**Adjustment of pressure toward a set mean nearest-neighbour distance for TiAl3 (I4/mmm)**

At which pressure does the mean nearest-neighbour distance of TiAl3 (I4/mmm) come to 2.637 Å, within 0.003 Å? This was answered with PBEsol calculations in VASP. Runs were possible only at 0, 3, 6 and 9 GPa.

Run 1 was made at 0 GPa and gave 2.698 Å. It is known that pressure usually brings the atoms closer together. Because the current value was too high, 3 GPa was chosen next. It gave 2.676 Å. A straight line through the last two runs reached the target at about 8.3 GPa. The nearest available setting, 9 GPa, gave 2.637 Å. The result fell inside the tolerance, so no further runs were made. The search took three runs.